Using VASP and PBEsol+SOC, we sought the biaxial strain in its plane at which the mean nearest-neighbour distance of GeTeSe (single layer) comes to 2.642 Å, with a tolerance of 0.001 Å. We can run at -1, -0.5, 0, +0.5 and +1 % and at no other setting.

The run at +1 % comes first and gives 2.658 Å. Because stretching a crystal usually moves its atoms apart, a result that is too high points to 0 %. That run gives 2.648 Å. From a straight line through the last two runs, the estimate is -0.60 %. The run at -0.5 %, nearest to it, gives 2.644 Å. Right direction, too short a step. Going on to -1 % gives 2.642 Å. That is within tolerance, so no further run is needed. The search took four runs.